Which of 13 crystals that contain tungsten has a density of 6.112 g/cm³, to within 0.300 g/cm³? Calculations with PET-MAD-S 1.6 in UPET 0.3.1, one candidate at a time, answer this. The table below gives the mean atomic mass of each candidate, which is already known.

| candidate | structure | mean atomic mass (u) |
|---|---|---|
| W3Mo4 | C2/m | 133.62 |
| TiWSi2 | Pmm2 | 71.97 |
| TiAlCuW | F-43m | 80.56 |
| W3SeO12 | Pmm2 | 51.40 |
| ZrWN | P3m1 | 96.36 |
| W2MoN3 | R3 | 84.28 |
| Na2WO4 | spinel | 41.97 |
| WSe3 | ReO3 type | 105.19 |
| WMoO6 | Pmma | 46.97 |
| WSnO5 | Pmn2_1 | 54.65 |
| W3Si5Ge | Imm2 | 84.95 |
| Nb2W2CN3 | Cmmm | 75.94 |
| Sr2MgWO6 | Fm-3m | 47.94 |

In earlier work on crystals that contain tungsten, the density has generally been higher where the mean atomic mass is higher, so we pick candidates with that in mind. We start with TiWSi2, which gives 8.247 g/cm³. The result is too high. Choosing a lower mean atomic mass, we take WSnO5, whose mean atomic mass is 54.65 u, and get 6.494 g/cm³. The linear estimate from the last two results is a mean atomic mass of about 50.88 u. The closest remaining candidate is W3SeO12, at 51.40 u, which gives 6.306 g/cm³. The result meets the target of 6.112 g/cm³, so this is the crystal we wanted.